Among 12 crystals of space group P-3m1, I wanted to find one with a shear modulus of 132.0 GPa, allowing 4.0 GPa. Rather than calculating all of them, I computed the shear modulus with PET-OMat-S in UPET 0.3.1 for one candidate after another. The following table summarises the formation energy of each candidate, taken from calculations carried out earlier.

| candidate | formation energy (eV/atom) |
|---|---|
| Al2InN3 | -0.6238 |
| Al6Cu2Ru | -0.2320 |
| Zr2VN3 | -1.5044 |
| LaMg2Ge2 | -0.4970 |
| Zr7WN8 | -1.2869 |
| BaSrSi4 | -0.3434 |
| In2Pd9Sn | -0.4735 |
| MgPb2Se2S | -0.7608 |
| Zr2PC | -1.0163 |
| Al3NiCu2 | -0.3575 |
| YSc2N3 | -1.8634 |
| MnFeTe2 | -0.0262 |

My choice is guided by earlier results for crystals of space group P-3m1, in which those with a higher formation energy mostly show a lower shear modulus.

The first candidate is Zr2PC, with a shear modulus of 83.4 GPa.

This is too low, so I turned to a crystal with a lower formation energy: YSc2N3, whose formation energy is -1.8634 eV/atom. It gives 134.0 GPa.

I stop here, since this crystal meets the target of 132.0 GPa.